### Finding the biaxial strain in the (001) plane that sets the maximum atomic spin moment of SrFeO2 (P4/mmm)

For SrFeO2 (P4/mmm), the biaxial strain in the (001) plane is changed until the maximum atomic spin moment is 2.626 μB, within 0.009 μB. All runs are done with WC in FLEUR. The crystal structures were relaxed beforehand with another method, PBEsol. Only the values 0, +0.8, +1.6 and +2.4 % can be sampled in the calculations.

The search begins at +0.8 %, which gives 2.682 μB.

The result is above the target. A single run cannot show the direction, so the next run is at +1.6 %. It gives 2.746 μB.

From a straight line through the last two points, the target lies at about +0.10 %. The run at 0 % gives 2.621 μB.

This value is close enough to the target. The search is complete after three runs.